Using rev-vdW-DF2 in Quantum ESPRESSO, we determine the pressure at which TiWSe2S2 (P3m1) attains a density of 6.59 g/cm³, to within 0.03 g/cm³. We compute this quantity only at 0, 1.5, 3 and 6 GPa.

The search begins at 0 GPa, which yields 6.38 g/cm³.
The value so far is too low. Since pressure raises the density, the next run uses 1.5 GPa, which gives 6.59 g/cm³.
The result meets the tolerance, and no further runs are needed.